The aim is to find, by calculation with MACE-MPA-0 in MACE, the biaxial strain in the (001) plane for which the mean nearest-neighbour distance of Co2NiSn2S2 (C2/m) equals 2.307 Å within 0.001 Å. Calculations are available at -2.25, -1.5, -0.75 and 0 % and at no other settings.

Starting at -0.75 % gives a value of 2.314 Å. With the current result too high, the next step follows from the fact that stretching a crystal usually moves its atoms apart. That step is -2.25 %, and its value is 2.299 Å. According to a straight line through the two most recent results, the target lies at about -1.45 %. Since the nearest setting available is -1.5 %, the next run is made there and gives 2.307 Å. This lies within the tolerance of the target, and the search ends after three runs.

All runs described above are collected in the following table, in the order in which they were carried out.

```
strain (%)	mean nearest-neighbour distance (Å)
-0.75	2.314
-2.25	2.299
-1.5	2.307
```